Mean nearest-neighbour distance of LiAuSb (P4/nmm) as a function of biaxial strain in the (100) plane

Which biaxial strain in the (100) plane gives LiAuSb (P4/nmm) a mean nearest-neighbour distance of 2.7411 Å within 0.0020 Å? Calculations with r2SCAN in VASP answer this. Runs are restricted to -3, -2, -1 and 0 %, with no intermediate settings possible.

We start at 0 % and obtain 2.7890 Å. The search moves to -2 %, because the value is too high and stretching a crystal usually moves its atoms apart. The result there is 2.7615 Å. A straight line through the last two results puts the target near -3.5 %. We run the nearest available setting, -3 %, and get 2.7424 Å. With the result this close to 2.7411 Å, within the tolerance, no further runs are needed. The search took three runs.

The table gives every run in the order of execution.

| strain (%) | mean nearest-neighbour distance (Å) |
|---|---|
| 0 | 2.7890 |
| -2 | 2.7615 |
| -3 | 2.7424 |